Here the question is which of 8 crystals of four elements reaches a band gap of 3.39 eV, within 0.10 eV. We answer it by calculating one candidate after another with MS2 in GPAW. The structures we use had previously been relaxed with a different method, PBE.

The known mean atomic mass of the candidates is collected in the following table.

| candidate | mean atomic mass (u) |
|---|---|
| KLiHI (P4mm) | 43.49 |
| AlGaBN3 (P3m1) | 24.92 |
| LiCu2SbI6 (P4/m) | 101.72 |
| Ba2TiPbO6 (Amm2) | 62.57 |
| ScGaBi2O6 (R3) | 62.86 |
| Al2GaBN4 (Aem2) | 23.82 |
| Ga3In3SbAs5 (Pm) | 87.50 |
| NaLiAl2Se4 (P4/mmm) | 49.97 |

For crystals of four elements, earlier results link a higher mean atomic mass to a smaller band gap in most cases, and the search relies on this link. A calculation for LiCu2SbI6, the first candidate, yields 0.20 eV. The value lies below the target, and NaLiAl2Se4, with a lower mean atomic mass of 49.97 u, comes next. The calculation yields 0.00 eV. The calculation for NaLiAl2Se4 departs from the target instead of approaching it. Other factors besides the mean atomic mass clearly play a part, and the search proceeds. To raise the result, the next candidate is AlGaBN3, whose mean atomic mass of 24.92 u is lower. It gives 3.45 eV. This meets the target of 3.39 eV, so this crystal is the one sought.